## Screening crystals that contain molybdenum for a set value of shear modulus

Which of 14 crystals that contain molybdenum has a shear modulus of 31.8 GPa, within 6.0 GPa? The shear modulus is calculated with PET-MAD-S 1.6 in UPET, one candidate at a time.

The formation energy of each candidate is known from earlier calculations and is listed below.

| candidate | structure | formation energy (eV/atom) |
|---|---|---|
| Nb3Mo | Fm-3m | −0.03 |
| TaNbMoP3 | P3m1 | −0.92 |
| WMoSiGe3 | Amm2 | −0.06 |
| Nb3Mo2N5 | R-3m | −0.73 |
| TaW2Mo2 | Cm | −0.08 |
| TiTa2MoSi8 | Pmm2 | −0.33 |
| WMo | R-3m | 0.48 |
| La2VMoN4 | P-6m2 | −0.96 |
| Ti3Mo3C2N4 | P3m1 | −0.91 |
| NbMo3 | R-3m | −0.04 |
| MoSi2 | I4/mmm | −0.47 |
| TiMoSi2Ge2 | F222 | −0.34 |
| Nb5MoAs3C3 | P3m1 | −0.50 |
| RhIrMo6 | P-4m2 | −0.05 |

Earlier results for crystals that contain molybdenum show that those with a higher formation energy mostly have a lower shear modulus. This guides the choice. The search starts with NbMo3, which gives 83.3 GPa. Since the value is too high, the search moves to a higher formation energy. WMo, with 0.48 eV/atom, gives 34.4 GPa. The result matches the target of 31.8 GPa within the tolerance. This crystal is the one looked for.